A crystal with a volume per atom of 22.983 Å³, within 0.300 Å³, was searched for among 9 crystals of space group P3m1 that contain phosphorus. To this end, the volume per atom was computed with VASP, using PBE, for one candidate at a time. The candidates are listed below together with their known mean atomic mass.

<table>
<tr><th>candidate</th><th>mean atomic mass (u)</th></tr>
<tr><td>AlCo2Ag2P</td><td>65.3</td></tr>
<tr><td>Ga2PN</td><td>46.1</td></tr>
<tr><td>Al2GaSb2P</td><td>66.4</td></tr>
<tr><td>Al2PN</td><td>24.7</td></tr>
<tr><td>Al3AsPN</td><td>33.5</td></tr>
<tr><td>GaB2P3</td><td>30.7</td></tr>
<tr><td>Ga4As3P</td><td>66.8</td></tr>
<tr><td>Al2InP2N</td><td>40.8</td></tr>
<tr><td>B2PN</td><td>16.7</td></tr>
</table>

For crystals of space group P3m1 that contain phosphorus, earlier results indicate that the volume per atom is mostly larger when the mean atomic mass is higher. This relation was applied in selecting the candidates.

1. A value of 14.654 Å³ was obtained for the first candidate, AlCo2Ag2P.
2. The value being below the target, the next candidate was Ga4As3P, which has a higher mean atomic mass (66.8 u). It gave 22.977 Å³.

Agreement within the tolerance was thereby obtained, and the search among the crystals was ended after two runs.